The goal is to find the strain along [010] under uniaxial stress that brings the volume per atom of Si3GeSn2 (Imm2) to 25.866 Å³, with a tolerance of 0.030 Å³. Each run is a PET-OMat-S calculation in UPET. The settings you can choose from are -2, -1, 0, +1 and +2 %, and nothing in between can be run.

Starting at 0 %, we obtain 25.749 Å³. At this point the result is too low, and stretching a crystal usually gives it more volume. The search therefore continues with +1 %, which yields 25.882 Å³. We are within the tolerance now, so the search stops here after two runs. For exactly 25.866 Å³, interpolating between the runs gives a setting of about +0.88 %.